In this section I look among 12 crystals that contain fluorine for one whose minimum direct gap is 3.32 eV, to within 0.20 eV. Each candidate was calculated in turn with LDA, using GPAW 26.7.0. The geometries come from an earlier relaxation with r2SCAN.

The candidates and their known mean atomic masses are as follows.

| candidate | mean atomic mass (u) |
|---|---|
| K2SiF6 (Fm-3m) | 24.47 |
| Cs2PtH3F3 (Fmm2) | 57.88 |
| YOF (R-3m) | 41.30 |
| Tl3GeF7 (P4/mbm) | 74.43 |
| PbClF (P4/nmm) | 87.22 |
| Ga4As3F3 (Cm) | 56.07 |
| Cs2ClF (R-3m) | 80.07 |
| YOF (P4/nmm) | 41.30 |
| CsCdF3 (cubic perovskite) | 60.46 |
| YOF (half-Heusler) | 41.30 |
| Cs2PtI3F3 (Fmm2) | 99.84 |
| CsNa2ScF6 (I4/m) | 33.78 |

Among crystals that contain fluorine, a higher mean atomic mass has mostly gone together with a smaller minimum direct gap in earlier results, and I let this guide my choice.

1. I began with CsCdF3, for which the minimum direct gap comes out as 4.16 eV.
2. Since the value exceeds the target, the next candidate should have a higher mean atomic mass. I chose Cs2ClF (80.07 u) and obtained 4.58 eV.
3. With Cs2ClF the value went the wrong way, against the expected tendency. Clearly the mean atomic mass does not settle the matter alone, and the search goes on. As the value is too high, I went on to Cs2PtI3F3, whose mean atomic mass of 99.84 u is higher. The calculation gives 0.68 eV.
4. From the last two results, a linear estimate gives a mean atomic mass of about 86.46 u for the target. The candidate left with the closest mean atomic mass is PbClF (87.22 u), and it gives 3.16 eV.

That matches the target of 3.32 eV, and the search among the crystals is complete.